Task: find the share of Hf replaced by Zr at which HfN (rock salt) has a volume per atom of 11.784 Å³ (tolerance 0.020 Å³). Calculations are run with PBEsol in the unnamed plane-wave code. The available settings are limited to 0, 25, 50, 75 and 100 %.

At 50 %, 11.596 Å³ is obtained. Result too low. A second setting, 75 %, is tested to fix the direction. It gives 11.694 Å³. The last two runs, joined by a straight line, put the target near 98 %. At 100 %, the nearest available setting, 11.791 Å³ is obtained. This falls within the tolerance, so no further settings were tried.